## Fe (I4/mmm): setting the mean nearest-neighbour distance by biaxial strain in the (001) plane

For Fe (I4/mmm), the question is which biaxial strain in the (001) plane gives a mean nearest-neighbour distance of 2.3750 Å, to within 0.0040 Å. It is answered with PBE calculations in Quantum ESPRESSO. Only the following settings can be calculated: -3, -2, -1 and 0 %.

First run: 2.4222 Å at 0 %.

With the result too high and given that stretching a crystal usually moves its atoms apart, the search moves to −2 %: 2.3739 Å.

That meets the target of 2.3750 Å within the tolerance, and the search stops after two runs.

Between the runs, exactly 2.3750 Å corresponds to about −1.95 % by interpolation.